**CoNi2Cu6Pt3 (Pmm2): solving for the biaxial strain in the (100) plane at a given volume per atom**

Target: a volume per atom of 13.032 Å³ for CoNi2Cu6Pt3 (Pmm2), give or take 0.030 Å³. The setting to find is the biaxial strain in the (100) plane. Calculations are done with PET-OMat-S in UPET. The available settings are -2.4, -1.2, 0, +1.2 and +2.4 %. There are no runs at any other setting.

We start at 0 %. That gives 12.643 Å³. The value so far is too low. Since stretching a crystal usually gives it more volume, the next setting to try is +1.2 %, on the side that this points to. It gives 12.825 Å³. Draw a straight line through the last two points: it hits the target near +2.6 %. We take +2.4 %, the closest setting, and get 13.027 Å³. This lies within the tolerance of the target, and the search is done.